Search over biaxial strain in the (001) plane for a chosen elastic constant C11 of GaBAs2 (P-4m2)

The aim is to find the biaxial strain in the (001) plane that brings the elastic constant C11 of GaBAs2 (P-4m2) to 223 GPa, with a tolerance of 3 GPa. Runs were done with PBEsol in Quantum ESPRESSO. Runs can only be performed at the following settings: -2.4, -1.2, 0, +1.2 and +2.4 %.

The first run, at 0 %, gives 194 GPa.

This is too low, and from one run the direction to go is not known, so a second run is made at -2.4 %. It gives 224 GPa.

This falls within the tolerance, so the search is complete after two runs.

Interpolating between the runs, a value of exactly 223 GPa is estimated at about -2.32 %.